To identify which of 12 crystals that contain zinc reaches a band gap of 0.577 eV within 0.100 eV, the band gap is calculated candidate by candidate with PBEsol as implemented in Quantum ESPRESSO 7.5. The crystal structures had previously been relaxed with PBE.

Known values of the mean atomic mass for the candidates are collected in the following table.

```
candidate  structure  mean atomic mass (u)
Zn2Ag3          R-3m                    91
ZnCuO2         P-6m2                    40
Zn3CdTe4        P3m1                   102
ScZnInO4         R3m                    41
ZnPtSe2        P-3m1                   105
MgZnS2        Pmc2_1                    38
ZnSiO3           R-3                    28
ZnIn2Se4         I-4                    87
MgZnO2            Cm                    30
MgZnRh4O8      F-43m                    45
ZnCdRh4O8      F-43m                    51
LaZnNi         P-62m                    88
```

The choice of candidates was guided by earlier results for crystals that contain zinc, according to which those with a higher mean atomic mass mostly show a smaller band gap.

The search is begun with MgZnO2, giving 1.810 eV. The value is too high, and ZnCdRh4O8, having a higher mean atomic mass of 51 u, is therefore examined. It gives 0.644 eV. The target of 0.577 eV is reached within the tolerance, and the search was completed after two runs with this crystal.